Using PBEsol in VASP 6.6.1, I looked for the biaxial strain in the (0001) plane that brings the volume per atom of GaN (wurtzite) to 11.50 Å³, to within 0.02 Å³. Keep in mind that we can run it at -0.5, 0, +0.5 and +1 %, and at no other setting.

At +0.5 %, the first calculation gave 11.45 Å³.
The value so far is too low. Since stretching a crystal usually gives it more volume, the next setting belongs on the side that corrects this, so I tried +1 %, which gives 11.53 Å³.
+0.5 % and +1 % are neighbouring settings, and the target of 11.50 Å³ lies between their results, but neither comes within the tolerance. The closer of the two is +1 %, at 11.53 Å³. A straight line between the two results would reach 11.50 Å³ at about +0.81 %.